Going through films with (001) faces for one with the wanted electron affinity

Task: among 14 films with (001) faces, find one with an electron affinity of 2.6 eV to within 0.2 eV. Candidates are calculated one after another with PBE0@PBE in GPAW. The crystal structures were relaxed beforehand with PBEsol.

The table below gives the band gap of each candidate, taken from earlier calculations.

| candidate | crystal structure | film | band gap (eV) |
|---|---|---|---|
| AlN(001) | – | 10 Å, Al at the surface | 5.109 |
| BiS2(001) | C2/m | 4.4 Å | 2.942 |
| SnO2(001) | rutile | 6.4 Å | 3.216 |
| GeO2(001) | P4_12_12 | 9.0 Å | 4.809 |
| ZrGeSeO3(001) | – | 10 Å, Se at the surface | 2.002 |
| ZrHfO4(001) | P2_1 | 10.4 Å | 5.205 |
| LaNbO4(001) | I4_1/a | 11.5 Å | 6.666 |
| Na3SbSe4(001) | I-43m | 18.5 Å | 2.683 |
| Ba2PbO4(001) | I4/mmm | 6.6 Å | 3.289 |
| CsBSe3(001) | P2_1/c | 5.9 Å | 3.359 |
| Na3PS4(001) | I-43m | 17.3 Å | 4.241 |
| Hg2P3Cl(001) | C2/c | 11.2 Å | 1.115 |
| Si3Ge(001) | P2/m | 6.7 Å, H-capped | 2.395 |
| ZnO(001) | rock salt | 10.7 Å | 3.272 |

Earlier results for films with (001) faces show that those with a larger band gap mostly have a smaller electron affinity, which helps pick the next candidate. Run 1 is Na3SbSe4(001), and the electron affinity comes out as 3.9 eV. Since the value exceeds the target, the next candidate is Na3PS4(001), whose band gap is larger at 4.241 eV. Its result is 2.6 eV. That settles it: this is the crystal we were looking for.